### A wanted density for Y2TaNbO8 (P-4m2): finding the right biaxial strain in the (100) plane

The task is to find the biaxial strain in the (100) plane at which Y2TaNbO8 (P-4m2) has a density of 5.55 g/cm³, within 0.01 g/cm³. For this, calculations are made with PBEsol in Quantum ESPRESSO. Calculations can be run only at the following settings: -1.5, -1, -0.5 and 0 %.

The search is started at 0 %, where 5.51 g/cm³ is obtained. The result obtained so far is too low. This can be corrected by using the fact that stretching a crystal usually lowers its density. On that basis -0.5 % is chosen, giving 5.55 g/cm³. The difference from the target, 5.55 g/cm³, is now within the tolerance, so the search can be ended.